From 11 films that contain tellurium, a crystal with an ionisation energy of 5.102 eV, within 0.040 eV, was sought. Each candidate was calculated individually with MS2 in VASP 6.6.1. Structural relaxation had been carried out beforehand with PBE, and those structures were used without change.

Previously calculated values of the band gap for the candidates are summarised below.

```
candidate        crystal structure                     film  band gap (eV)
Cd3TeSe2(110)                    –  13 Å, Te at the surface          1.101
MgTe(10-10)              NiAs type                   18.3 Å          1.395
TeO2(010)               P2_12_12_1                   10.2 Å          3.031
MgZnCd2Te4(010)                 Cm                   11.5 Å          1.854
NaScTeS(11-20)                 R3m                    6.0 Å          1.268
Ge3TeSeS(010)                   Cm                   10.0 Å          0.752
Ge2TeS(010)                     Cm                    6.0 Å          0.828
CdTe(110)              zinc blende                   11.7 Å          1.488
GeSnTeSe(11-20)                R3m                    6.3 Å          0.526
NaAuTe(11-20)             P6_3/mmc                    9.4 Å          2.146
Cd2TeSe(11-20)                P3m1                    6.8 Å          1.915
```

Earlier results for films that contain tellurium had shown a tendency for those with a larger band gap to have a higher ionisation energy as well, and the search made use of this.

The search began with MgTe(10-10), which gave 5.893 eV. As the last result was too high, the search moved to a smaller band gap and took GeSnTeSe(11-20) (0.526 eV), giving 4.797 eV. According to a linear estimate, the target corresponded to a band gap of about 0.768 eV. The next candidate was Ge3TeSeS(010) (0.752 eV), which gave 5.087 eV. The target was reached with Ge3TeSeS(010), which gave 5.087 eV after three runs in total.